The question is which of 10 crystals that contain silicon has an estimated Vickers hardness of 3.91 GPa, within 0.40 GPa. The estimated Vickers hardness is calculated with PET-OMAD-S in UPET, one candidate at a time. Earlier calculations supply the bulk modulus of the candidates, which the table below collects.

| candidate | structure | bulk modulus (GPa) |
|---|---|---|
| Si11Ge | Pmm2 | 85.95 |
| Si7GeSn2 | R3m | 70.61 |
| Si5C3 | P-43m | 159.40 |
| Si3Ge3N8 | Cc | 195.13 |
| Si2BP | I-42d | 118.22 |
| Si4Ge4SnC | Cm | 83.26 |
| Si8GeC | Imm2 | 98.96 |
| Si5Ge7Sn2 | Imm2 | 66.77 |
| Si3GeC2 | C222 | 146.02 |
| SiSn | Pmma | 58.27 |

The choice is guided by earlier results for crystals that contain silicon, in which the estimated Vickers hardness is mostly higher where the bulk modulus is higher.

The search starts with Si11Ge, which gives 7.48 GPa. Too high. Moving to a lower bulk modulus, the next candidate is SiSn (58.27 GPa), which gives 3.78 GPa. With this value inside the tolerance, the search is complete after two runs.